Searching among crystals that contain rhodium for a crystal with a given density

Problem: which of 14 crystals that contain rhodium has a density of 19.4 g/cm³, within 0.2 g/cm³? I calculate the density with MACE-MPA-0 in MACE, one candidate at a time.

For every candidate the mean atomic mass is known beforehand:

```
candidate           mean atomic mass (u)
Co3Rh (Cu3Au type)                 69.93
RhIr3O8 (Cmmm)                     67.30
TiAl2Rh (P4/mmm)                   51.19
Rh5B4 (P6_3/mmc)                   61.98
Mn2Ni3Rh3 (P-4m2)                  74.34
RhRu (WC type)                    101.99
Al5CoRh4 (P4/m)                    60.55
Rh3Mo2 (P-3m1)                    100.13
FeNi2Rh (P3m1)                     69.04
Rh3Sn2S2 (R-3m)                    87.18
CoRh (P-6m2)                       80.92
Ni2Rh3 (C2/m)                      85.22
Pt7Rh (P4/mmm)                    183.56
RhIrMo6 (Pm-3)                    108.85
```

Earlier results for crystals that contain rhodium show that those with a higher mean atomic mass mostly have a higher density. I use this to choose the next candidate.

1. For RhRu, my first candidate, I obtain 12.2 g/cm³.
2. The result is below the target. Next I try Pt7Rh, whose mean atomic mass is higher (183.56 u), and obtain 19.3 g/cm³.

This is the crystal I was looking for, found after two runs.